## Pressure required for a given minimum direct gap of LiI (rock salt)

This memo describes a search for the pressure at which LiI (rock salt) has a minimum direct gap of 5.468 eV, with a tolerance of 0.030 eV. The calculations use r2SCAN in GPAW 26.7.0. Calculations are available only at the following settings: 0, 1, 2, 3 and 4 GPa.

The starting point is 0 GPa. The result there is 5.114 eV. With the first run at the limit of the range giving too low a value, the remaining settings all lie on one side of it. Of these, 2 GPa is taken next. The result is 5.489 eV. This meets the tolerance, and the search is complete after two runs.